Setting the Fermi velocity of VMoC2 (P4/mmm) through the biaxial strain in the (110) plane

The task is to find the biaxial strain in the (110) plane at which VMoC2 (P4/mmm) has a Fermi velocity of 5.135 ×10⁵ m/s, within 0.010 ×10⁵ m/s. I use PBE calculations in CP2K 2026.2 for it. I can run the calculations at 0, +0.75, +1.5 and +2.25 % and at no other settings.

My first run is at 0 %. It gives 5.233 ×10⁵ m/s.

The first run was made at an extreme of the available settings, and the value obtained was too high. Only the settings on one side therefore remain, and +0.75 % is taken next. It gives 5.140 ×10⁵ m/s. This lies within the tolerance, so I stop the search.